The aim is the thickness of a film with (100) faces giving VO2 (P4_2/mnm) a surface energy of 0.73 J/m², within 0.01 J/m², found by PBE calculations in SIESTA 5.4.2. Results are available solely for 4.5, 6.8, 9.1 and 11.3 Å.

A first calculation at 9.1 Å yields 0.54 J/m². To learn which way raises the value, which is too low, a second run at 6.8 Å follows, with 0.61 J/m².

Continuing in the same direction to 4.5 Å gives 0.73 J/m². The target of 0.73 J/m² is thus met within the tolerance.